## Screening crystals that contain gallium for a target band gap

We are looking for a crystal with a band gap of 3.5 eV, give or take 0.1 eV, among 11 crystals that contain gallium. Each candidate is calculated in turn with optB88-vdW, using VASP. The geometries used here come from an earlier relaxation with PBE.

Known values of mean atomic mass for all candidates:

| candidate | structure | mean atomic mass (u) |
|---|---|---|
| GaCuSiO4 | Cc | 32.19 |
| Ga5Mo2 | P4/mbm | 77.22 |
| Ga3AsP2 | I-4m2 | 57.67 |
| AlGa6N7 | C2/m | 38.81 |
| GaAl3N4 | Pm | 25.84 |
| Al3Ga2BN6 | P3m1 | 26.27 |
| Al2Ga3InAs6 | C2 | 68.96 |
| Al2Ga2SbAs3 | Cmm2 | 67.49 |
| AlGa2N3 | R3 | 34.74 |
| LiGa2Pd | Heusler | 63.20 |
| Ga3InSb4 | P-43m | 101.38 |

As a guide: in earlier results for crystals that contain gallium, a higher mean atomic mass usually came with a smaller band gap. We begin with Al3Ga2BN6. Its band gap is calculated as 2.9 eV. As the result is below the target, the next candidate should have a lower mean atomic mass. GaAl3N4, at 25.84 u, comes out at 3.5 eV. This crystal meets the target of 3.5 eV, so no further candidates need checking.